Finding the pressure at which LaInN2 (P4/mmm) reaches a set lattice parameter a

Problem: at which pressure does the lattice parameter a of LaInN2 (P4/mmm) reach 3.522 Å, within 0.005 Å? Calculations with r2SCAN+rVV10 in VASP answer this. Only the following settings are available: 0, 3, 6 and 12 GPa.

A first calculation at 0 GPa yields 3.576 Å. So far the result is too high, and pressure usually shortens the lattice parameters. This points to 3 GPa as the next setting. It gives 3.547 Å. Next comes 6 GPa, the available setting nearest to 5.6 GPa, where a straight line through the last two runs reaches the target. It gives 3.522 Å. This is within the tolerance, so the search ends here.